### How the volume per atom of AlB5P6 (Amm2) depends on pressure

We want the pressure at which AlB5P6 (Amm2) has a volume per atom of 15.3 Å³, give or take 0.2 Å³. I used rev-vdW-DF2 in VASP 6.6.1 to find it. At the moment the only settings I can compute are 0, 1.5, 3 and 6 GPa.

I started at 0 GPa. That gives 17.0 Å³. Right now the value is too high. Since pressure lowers the volume per atom, I moved to 1.5 GPa. The value there is 16.2 Å³. A straight line through the last two runs reaches the target at about 3.2 GPa. The nearest available setting is 3 GPa, which gives 15.6 Å³. That step went the right way but not far enough. So I went further, to 6 GPa. It gives 14.8 Å³. The search ends without a match. The results for 3 GPa and 6 GPa bracket 15.3 Å³, and there is no setting between these two. Still, neither is close enough. I would report 3 GPa, which gives 15.6 Å³ and is the closer of the two. A linear estimate puts the crossing at about 4.1 GPa.